Finding a crystal with the wanted minimum direct gap among crystals that contain bromine

We have 10 crystals that contain bromine and want the one whose minimum direct gap is 5.286 eV, give or take 0.200 eV. Using PBEsol+D3(BJ) in GPAW 26.7.0, we compute the minimum direct gap candidate by candidate. For the structures, we relied on a prior relaxation with r2SCAN+D3(BJ).

The table below gives the mean atomic mass of each candidate, which is known beforehand.

```
candidate  structure  mean atomic mass (u)
GaCuBr4         P2/m                 75.48
BeBr2           Ibam                 56.27
BiBr3           C2/m                112.17
BiBr            C2/m                144.44
HBr           Cmc2_1                 40.46
TeBr2         rutile                 95.80
SiBr4         P2_1/c                 69.54
TeBr4       I4_1/amd                 89.44
AuBr        P4_2/ncm                138.44
SrPbBr4       P4/nmm                102.41
```

Among crystals that contain bromine, a higher mean atomic mass mostly goes with a smaller minimum direct gap, according to earlier results. That helps us pick the next candidate.

We begin with TeBr4, which gives 2.321 eV. The value is too low. Going to a lower mean atomic mass, the next candidate is BeBr2 at 56.27 u, giving 5.385 eV. This crystal meets the target, and we stop after two runs.